Which biaxial strain in the (001) plane gives W3MoTe2S6 (Pm) an effective hole mass of 0.782 mₑ within 0.009 mₑ? Runs with r2SCAN+D3(BJ) in VASP answer this. Runs are possible only at -0.75, 0, +0.75 and +1.5 %.

The first run, at 0 %, gives 0.860 mₑ.

Too high, direction unknown from one run. Second run at -0.75 % gives 0.920 mₑ.

By a straight line through the last two runs, the target lies at about +0.97 %. Run at +0.75 %, the nearest available: 0.809 mₑ.

The step helped but not enough. Continuing to +1.5 % gives 0.765 mₑ.

The available settings cannot reach 0.782 mₑ within tolerance. It falls between the results for the neighbours +0.75 % and +1.5 %, of which +1.5 % is nearer at 0.765 mₑ. Linear interpolation suggests a setting of about +1.21 %.